This entry tracks the search for the biaxial strain in the (001) plane that brings the density of states near the Fermi level of OsO2 (rutile) to 0.427 states/eV per atom, within 0.009 states/eV per atom, using r2SCAN calculations in the unnamed plane-wave code. Keep in mind that results exist only at 0, +1, +2 and +3 %.

The search begins at 0 %, with a result of 0.367 states/eV per atom. At the end of the range, the first run gave a value that is too low. That leaves settings on one side only. Next is +1 %, which gives 0.400 states/eV per atom.

The last two points, joined by a straight line, hit the target at about +1.8 %. At +2 %, the nearest setting on offer, the result is 0.445 states/eV per atom. The search ends without a match. The target of 0.427 states/eV per atom falls between the results for +1 % and +2 %, two neighbouring settings, and neither comes close enough. The nearest is +2 % at 0.445 states/eV per atom, and a linear estimate puts the target at about +1.6 %.